Matching a target band gap within a set of crystals of space group R3m

Calculations with PBEsol in Quantum ESPRESSO, performed for one candidate at a time, were used to find which of 10 crystals of space group R3m has a band gap of 0.6 eV, within 0.1 eV. Values of the formation energy from earlier calculations are available for all candidates and are collected in the table below.

```
candidate   formation energy (eV/atom)
BaGeCO                          0.2920
MgAlGaO4                       -2.4454
Y2ScGaN4                       -1.4250
ZnHg4Te5                       -0.1623
MgZn2BeS4                      -0.9872
AlGa3SbP5                      -0.2118
Al3Ga4N7                       -0.9921
MnCdTeSe                       -0.2406
Ge6BiAs                         0.2352
ZnCd3Se2S2                     -0.5958
```

Earlier results for crystals of space group R3m show that those with a higher formation energy mostly have a smaller band gap, and this trend guided the choice of candidates.

The first candidate, AlGa3SbP5, gives a band gap of 0.0 eV. Being too low, the value calls for a lower formation energy. For ZnCd3Se2S2, with -0.5958 eV/atom, the result is 0.5 eV. This crystal is therefore the one sought, and the search ended after two runs.